### Strain along [110] under uniaxial stress and the volume per atom of AlN (rock salt)

Calculations with r2SCAN in VASP 6.6.1 show at which strain along [110] under uniaxial stress the volume per atom of AlN (rock salt) comes to 8.036 Å³, within 0.009 Å³. The calculations can be done at -3, -2, -1 and 0 % only.

We start at 0 %. The result is 8.205 Å³. The value so far is too high. It is known that stretching a crystal usually gives it more volume. The next run therefore used −1 % and gave 8.147 Å³. Drawing a straight line through the last two results gives about −2.9 %. The run at −3 %, the nearest setting, yields 8.034 Å³. This matches the target within the tolerance, so the search ends after three runs.